Calculations with PBEsol in VASP were run on one candidate at a time to find which of 11 crystals of space group Amm2 had a density of 2.101 g/cm³, within 0.400 g/cm³.

The table below gives the known mean atomic mass of each candidate.

```
candidate	mean atomic mass (u)
LiB2C4	10.9
ZnGeO3	37.2
ZnSnO3	46.4
ZrMnNi2	65.9
ZnSiO3	28.3
AlGaIn2Sb4	101.7
GdYGe2	97.9
HfWB2	96.0
Pd2Pt3RuSi3	109.3
Fe5Co2NiPd2	66.9
BaSrHf2O6	67.8
```

In earlier results for crystals of space group Amm2, a higher density was mostly found where the mean atomic mass was higher. This trend guided the search.

For the first candidate, BaSrHf2O6, the calculated density was 8.105 g/cm³. The value was too high. The search moved to a lower mean atomic mass with LiB2C4 (10.9 u), which gave 1.975 g/cm³. The tolerance was met with this crystal, and the search ended.